# Finding a target minimum direct gap among crystals of space group C2/m

We are looking among 14 crystals of space group C2/m for one with a minimum direct gap of 1.95 eV, give or take 0.10 eV. Candidates are calculated one by one with WC in FLEUR. We did not relax the structures in this step. That had already been done with r2SCAN. The mean atomic mass of each candidate is already known and is listed below.

```
candidate   mean atomic mass (u)
Sc2AlIn2N5                  41.7
Si3SnO8                     27.6
YAlN2                       36.0
Si3GeO8                     23.7
CdPb3Se4                   131.2
HfCdO3                      67.8
ScGa2In3N6                  51.1
SiGe3O8                     31.2
Sc5InN6                     35.3
Sc2Al2InN5                  32.9
YSc4InN6                    39.0
In2O3                       55.5
SnPb3Te4                   156.3
Y2Sc2InN5                   45.3
```

For crystals of space group C2/m, earlier results point to a trend: as the mean atomic mass goes up, the minimum direct gap mostly goes down. So a higher mean atomic mass suggests a smaller minimum direct gap, and we pick accordingly. The first candidate is SiGe3O8, and its minimum direct gap comes out at 2.34 eV. That is too high, so we move to a crystal with a higher mean atomic mass: Y2Sc2InN5, at 45.3 u. It gives 1.20 eV. The straight line through the two most recent results hits the target at about 36.0 u in mean atomic mass. Nearest remaining is YAlN2, at 36.0 u, giving 1.53 eV. That is too low, so we move to a crystal with a lower mean atomic mass: Sc2Al2InN5, at 32.9 u. It gives 1.96 eV. This crystal fits the requirement, which wraps up the search after four runs.